## Finding the strain along a shortest lattice vector under uniaxial stress that gives Ge2PBr (single layer) a chosen minimum direct gap

I want to find the strain along a shortest lattice vector under uniaxial stress at which Ge2PBr (single layer) has a minimum direct gap of 1.39 eV, within 0.02 eV. For this I use PBE in VASP. For this question I work with the settings -2.4, -1.2, 0, +1.2 and +2.4 % only, because those are the ones at which a run can be done.

Starting at 0 %, I find 1.29 eV. Too low, then. I do not yet know which way to move, so I try -2.4 %, which gives 1.48 eV.

A linear estimate based on the last two runs points to about -1.3 %. At -1.2 %, the nearest available setting, the result is 1.39 eV. That meets the target 1.39 eV within the tolerance, and I stop.